Crystals that contain tantalum with a specified formation energy

Among 12 crystals that contain tantalum, a crystal is sought whose formation energy is -0.63 eV/atom ± 0.02 eV/atom. Candidates are calculated one by one with r2SCAN-L in VASP.

Values of volume per atom for the candidates, from earlier calculations:

```
candidate	volume per atom (Å³)
TiTa2Si2 (P4/mbm)	15.390
Zr3TaC4 (Pm-3m)	12.508
TaAlN (P4/nmm)	13.184
TaWMo4 (Cmmm)	16.183
TaAl5 (R32)	15.826
TaV3C4 (Pm-3m)	9.678
Ta2AlW (P4_2/mmc)	16.728
TaGe (rock salt)	18.068
Ta3Pd (Pm-3n)	17.427
ZrTa2SiC4 (P3m1)	13.730
TaNb3C4 (Pm-3m)	11.272
TaPt4 (I4/m)	15.923
```

For crystals that contain tantalum, earlier results indicate that the formation energy is mostly higher where the volume per atom is larger. The search uses this as a guide. TaWMo4 is calculated first. Its formation energy is -0.09 eV/atom. The result exceeds the target. The next candidate has a smaller volume per atom: Zr3TaC4 (12.508 Å³), giving -0.95 eV/atom. A linear estimate gives about 13.875 Å³ for the volume per atom required. Among the candidates not yet calculated, ZrTa2SiC4 is closest at 13.730 Å³. Its result is -0.11 eV/atom. From a straight line through the two latest results, the volume per atom sought is about 12.974 Å³, so TaAlN, whose volume per atom of 13.184 Å³ is nearest among those remaining, is calculated next. It gives -0.65 eV/atom. The tolerance is met, and this crystal is the one looked for. The search took four runs.